### Finding the biaxial strain in the (001) plane that gives Al2SbAs (P-4m2) the wanted density

This page tracks a search: what biaxial strain in the (001) plane brings the density of Al2SbAs (P-4m2) to 3.85 g/cm³, to within 0.01 g/cm³? The calculations use PBE in VASP. We pick the answer from -2, -1, 0, +1 and +2 %, because those are the only settings we can run.

Starting at -1 %, we obtain 3.93 g/cm³.

So far the result is too high. We know that stretching a crystal usually lowers its density, so the next run uses 0 % and gives 3.89 g/cm³.

Fitting a straight line to the last two runs puts the target near +1.0 %. We take +1 %, the closest setting, which yields 3.85 g/cm³.

The result falls within the tolerance, and we stop after three runs.